For Ge3Sn (P-4m2), the task is to locate the biaxial strain in the (100) plane that gives an in-plane stress of −3.1 GPa, with a tolerance of 0.3 GPa. The runs are done with rSCAN in VASP 6.6.1. Runs exist for -2, -1, +1 and +2 % and for no other settings, so the question has to be answered on this grid.

A first calculation at +2 % yields 2.6 GPa.

As more stretching needs more tensile stress, and the present value is too high, the search moves towards +1 %. With this setting we obtain 1.3 GPa.

From a straight line through the two latest points, the target should lie near −2.4 %. The closest setting available, −2 %, yields −2.9 GPa.

The result therefore meets the target of −3.1 GPa within the tolerance, and we end the search.